Target: band gap of WSe2 (P6_3/mmc) equal to 1.35 eV within 0.03 eV, varying pressure. Method GFN1-xTB, code tblite. The setting can only take the values 0, 1.5, 3 and 6 GPa.

The initial calculation at 1.5 GPa gives 1.16 eV. The value is below target. To find the direction, a second run at 0 GPa gives 1.35 eV. This meets the target within the tolerance. Total: two runs.